Search among crystals of space group P3m1 for a given band gap

Among 14 crystals of space group P3m1, one with a band gap of 2.7 eV within 0.1 eV is sought. G0W0@PBE calculations in VASP, one candidate at a time. Crystal structures relaxed with PBEsol before these calculations. Already known mean atomic mass per candidate:

| candidate | mean atomic mass (u) |
|---|---|
| Al4SbAs3 | 56.8 |
| MgZnSi2N4 | 25.2 |
| Si2Sn | 58.3 |
| SiC5 | 14.7 |
| AgSbSe2 | 96.9 |
| Ca2AsI | 70.5 |
| ZnCdSeS | 72.2 |
| Y2AlInN4 | 47.0 |
| Zn3SeS2 | 56.5 |
| ScB2N3 | 18.1 |
| ZnCd2HgS4 | 77.4 |
| Y3GaN4 | 49.1 |
| CsKSnF6 | 45.0 |
| AlGa5N6 | 38.3 |

For crystals of space group P3m1, earlier results link a higher mean atomic mass mostly to a smaller band gap. The choice of candidates follows this. For ZnCd2HgS4, the first candidate, band gap is 1.3 eV. Since the result falls short, the next pick has a lower mean atomic mass: Si2Sn at 58.3 u, yielding 0.5 eV. Against the rule of thumb, the result for Si2Sn moved away from the target. Mean atomic mass alone does not decide it. Search continues. Since the target is undershot, the next candidate is AlGa5N6, whose mean atomic mass is lower at 38.3 u, and it returns 3.4 eV. A straight line through the last two results puts the target at a mean atomic mass of about 43.1 u. Nearest among those left is CsKSnF6 (45.0 u), giving 9.3 eV. For CsKSnF6 the value went the wrong way, so mean atomic mass is not the only factor. Continuing. To bring the value down, the next candidate needs a higher mean atomic mass. That is Al4SbAs3, with 56.8 u, which gives 1.4 eV. The last two results, joined linearly, point to a mean atomic mass of about 54.9 u. Of those left, Zn3SeS2 is closest (56.5 u). Result 2.7 eV. Close enough to 2.7 eV, so this is the crystal sought.